What biaxial strain in the (010) plane gives BN (Fmm2) the mean nearest-neighbour distance we want?

We want the biaxial strain in the (010) plane at which BN (Fmm2) has a mean nearest-neighbour distance of 1.4419 Å, to within 0.0030 Å, and we find it with optB88-vdW calculations in SIESTA 5.4.2. Only -3.6, -2.4, -1.2 and 0 % are available as settings for the runs.

At 0 %, the first calculation comes out at 1.4610 Å. The value so far is too high. Since stretching a crystal usually moves its atoms apart, the next setting to try is -2.4 %, which gives 1.4260 Å. On a straight line through the last two points, the target sits at about -1.3 %. The closest setting available is -1.2 %, with a result of 1.4435 Å. That is close enough, and the search ends.